Target volume per atom for Sn (I4_1/amd): a search over strain along [001] under uniaxial stress

At which strain along [001] under uniaxial stress does the volume per atom of Sn (I4_1/amd) reach 27.521 Å³, within 0.010 Å³? I answer this with SCAN calculations in VASP 6.6.1. Available settings: -1, -0.5, 0, +0.5 and +1 %. Calculations at other settings are not possible.

I start at -1 % and obtain 27.324 Å³. Result so far: too low. It is known that stretching a crystal usually gives it more volume, which points to -0.5 %. That run gives 27.388 Å³. A linear estimate from the two latest runs gives about +0.54 %. The closest setting I can use is +0.5 %. It gives 27.517 Å³. This result lies within the tolerance of the target, and I stop after three runs.